The question is which of 12 films with (11-20) faces has an electron affinity of 3.971 eV, within 0.100 eV. I calculate the electron affinity with r2SCAN in GPAW, one candidate at a time.

Here is the band gap for each candidate, as known from earlier calculations.

| candidate | crystal structure | film | band gap (eV) |
|---|---|---|---|
| Zn2HgTe3(11-20) | P3m1 | 6.6 Å | 1.7 |
| Al2InP3(11-20) | P3m1 | 6.0 Å | 0.9 |
| SiGe3(11-20) | R3m | 7.9 Å, H-capped | 1.4 |
| HfSiC2(11-20) | R3m | 9.9 Å | 1.0 |
| CsLiS(11-20) | P6_3/mmc | 8.5 Å | 2.6 |
| Al2SbAs(11-20) | P3m1 | 8.4 Å | 1.7 |
| Al2CO(11-20) | P-6m2 | 8.6 Å | 2.8 |
| MgGeN2(11-20) | R3m | 9.6 Å | 1.1 |
| BaS(11-20) | NiAs type | 10.9 Å | 2.1 |
| MgCd2Te2Se(11-20) | P3m1 | 4.5 Å | 2.7 |
| Cd2SeS(11-20) | R-3m | 7.8 Å | 0.5 |
| PbClF(11-20) | P6_3/mmc | 6.4 Å | 3.7 |

Earlier results for films with (11-20) faces show that those with a larger band gap mostly have a smaller electron affinity, and I use that to guide the choice.

First comes Al2CO(11-20). Its electron affinity is 2.497 eV. Since the result lies below the target, I pick SiGe3(11-20), whose band gap is smaller at 1.4 eV. It gives 3.197 eV. The result falls short, so a crystal with a smaller band gap comes next. For Al2InP3(11-20) (0.9 eV) I get 4.836 eV. The linear estimate from the last two results points to a band gap of about 1.2 eV. MgGeN2(11-20) is nearest among those left, with 1.1 eV, and comes out at 3.971 eV. It falls within the tolerance, so this crystal is the one, found after four runs.